### A search among tantalum vacancies for a chosen defect formation energy

Which of 9 tantalum vacancies has a defect formation energy of 3.529 eV, within 0.200 eV? To find out, I calculated the defect formation energy of the candidates one at a time with MACE-MPA-0 in MACE.

The table below lists the outward shift of the neighbours of each candidate, as known from earlier calculations.

```
candidate   crystal structure                                                               defect  mean outward shift of neighbours (Å)
ZrTaC2                   R-3m                                         Ta vacancy, cell of 27 atoms                                  0.11
Ba2NaTa3O9              P-3m1                           Ta vacancy (site 1 of 2), cell of 29 atoms                                  0.16
HfTa3C4                 Pm-3m                                         Ta vacancy, cell of 31 atoms                                  0.06
Ba2ZrTaO6               Fm-3m                                         Ta vacancy, cell of 39 atoms                                  0.16
Ta2WMoC4                 Amm2                           Ta vacancy (site 1 of 2), cell of 23 atoms                                  0.09
TiTaSi2                  Immm  Ta vacancy, +1% biaxial strain in the (010) plane, cell of 31 atoms                                 -0.11
TaVN2                   P-6m2                                         Ta vacancy, cell of 35 atoms                                  0.06
KLiTa2O6                 Pmm2                                         Ta vacancy, cell of 29 atoms                                  0.39
Ta5Si3                 I4/mcm                           Ta vacancy (4-fold site), cell of 31 atoms                                 -0.16
```

For tantalum vacancies, earlier results indicate that the defect formation energy is mostly higher where the outward shift of the neighbours is larger. The choice of candidates followed this. The first candidate was the Ta vacancy in KLiTa2O6, for which the defect formation energy came out as 13.521 eV. The result being too high, the next candidate was the Ta vacancy in TiTaSi2, which has a smaller outward shift of the neighbours (-0.11 Å). It gave 1.167 eV. To bring the value up, the next crystal needed a larger outward shift of the neighbours. I took the Ta vacancy in TaVN2, with 0.06 Å, and the result was 1.524 eV. The result being too low, the next candidate was the Ta vacancy in Ba2NaTa3O9, which has a larger outward shift of the neighbours (0.16 Å). It gave 3.541 eV. The search can stop here, as this crystal matches the target value, 3.529 eV.